Tuning the volume per atom of ReWSe4 (P-6m2) by pressure

Calculations with PBE+D3(BJ), performed in VASP, are used to determine the pressure at which ReWSe4 (P-6m2) attains a volume per atom of 19.281 Å³, within 0.050 Å³. Calculations can be carried out only at the following settings: 0, 0.5, 1 and 2 GPa.

The search begins at 0 GPa, where the result is 19.626 Å³. At this stage the result was too high. It is known that pressure lowers the volume per atom. Accordingly, the search moved to 0.5 GPa, where the calculated value was 19.426 Å³.

A straight line through the last two runs reaches the target at about 0.86 GPa. The nearest available setting, 1 GPa, gives 19.185 Å³. The target value, 19.281 Å³, falls between the results for 0.5 GPa and 1 GPa, which are neighbouring settings. Neither result lies within the tolerance, and the search therefore found no suitable setting. The setting 1 GPa comes closest, with 19.185 Å³, and a linear estimate places the target near 0.80 GPa.